Finding the pressure that gives InPS4 (I-4) a set band gap

At which pressure does InPS4 (I-4) reach a band gap of 2.30 eV, within 0.01 eV? PBE calculations in Quantum ESPRESSO 7.5 answer this. The search is restricted to the settings 0, 1, 2, 3 and 4 GPa.

Start at 3 GPa, which gives 2.26 eV. Too low, and one run shows no direction, so a second run follows at 1 GPa: 2.30 eV. This is within the tolerance of the target, so the search ends.